There are 9 films that contain antimony to choose from. The target is an ionisation energy of 4.947 eV, with a tolerance of 0.020 eV. The candidates are calculated one after another with revPBE in GPAW 26.7.0. Before these calculations, all structures were relaxed with PBEsol.

For each candidate, the band gap is already known from earlier work. The table shows these values.

| candidate | crystal structure | film | band gap (eV) |
|---|---|---|---|
| Ga2InSbP2(11-20) | P3m1 | 8.1 Å | 0.915 |
| Al3SbAsP(010) | Cm | 8.2 Å | 1.088 |
| In3Sb2As(11-20) | P3m1 | 6.8 Å | 0.318 |
| AlGaSbP(11-20) | R3m | 8.2 Å | 0.918 |
| Na3Sb(10-11) | P6_3/mmc | 8.3 Å | 0.400 |
| Al6SbAs5(10-10) | P31m | 18.3 Å | 1.333 |
| Ga2SbAs(11-20) | R3m | 4.2 Å | 1.363 |
| Al2SbP(11-20) | P3m1 | 8.2 Å | 1.289 |
| In3SbP2(11-20) | P3m1 | 4.3 Å | 1.698 |

Among films that contain antimony, a larger band gap mostly goes with a higher ionisation energy. This is known from earlier results. It helps us choose the next candidate. The search begins with In3Sb2As(11-20). Its ionisation energy is 4.480 eV. The value lies below the target. A crystal with a larger band gap is therefore next. This is Na3Sb(10-11), at 0.400 eV. The result is 2.650 eV. For Na3Sb(10-11), the value went further from the target. This does not fit the rule of thumb. The band gap alone does not decide the result. I continued the search. Since the value is too low, the search moves to a larger band gap. The next candidate is In3SbP2(11-20), with 1.698 eV. It gives 4.966 eV. The target of 4.947 eV is met within the tolerance. The search over crystals took three runs.